For MnFeNiPd (P4mm), I want the shear strain between [100] and [001] that puts the mean nearest-neighbour distance at 2.4773 Å, within 0.0004 Å. The runs use SevenNet-0 in SevenNet 0.13.0. I could only run the calculations at 0, +1.12, +2.25 and +3.38 %.

The first run, at 0 %, gives 2.4799 Å. At the extreme setting used first, the computed value is too high. The remaining settings lie on a single side, and +1.12 % is taken next. It gives 2.4770 Å.

This result is within the tolerance, which ends the search after two runs. Between the runs, interpolation gives about +1.00 % for exactly 2.4773 Å.